**Selection of a crystal by mean nearest-neighbour distance from crystals that contain caesium**

The aim was to find which of 12 crystals that contain caesium had a mean nearest-neighbour distance of 1.63 Å, within 0.06 Å. The mean nearest-neighbour distance was calculated with SevenNet-0 in SevenNet, one candidate at a time. Each candidate was listed with its mean atomic mass, which was known beforehand.

| candidate | structure | mean atomic mass (u) |
|---|---|---|
| Cs2CdPbBr3Cl3 | Pmmm | 93.15 |
| Cs2CdPbBr6 | P4/mmm | 106.49 |
| Cs3PBr6 | Fm-3m | 90.91 |
| CsMgCl3 | R-3m | 52.71 |
| CsAuC2N2 | R-3 | 63.65 |
| Cs2CdFeC6N6 | Fm-3m | 36.89 |
| Cs2NiPd2Se4 | Fmmm | 94.80 |
| CsKF2 | R-3m | 52.50 |
| CsO2 | I4/mmm | 54.97 |
| CsNaPb2F6 | R3 | 68.43 |
| Cs2InAuBr6 | Fm-3m | 105.70 |
| CsCl | rock salt | 84.18 |

Among crystals that contain caesium, a higher mean atomic mass had mostly gone with a larger mean nearest-neighbour distance in earlier results, and the candidates were chosen accordingly.

The search started with CsNaPb2F6, for which the result was 2.50 Å. Since the value was above the target, the search moved to a lower mean atomic mass with Cs2CdFeC6N6, at 36.89 u, which gave 1.63 Å. This crystal was the one sought, and no further candidates were examined.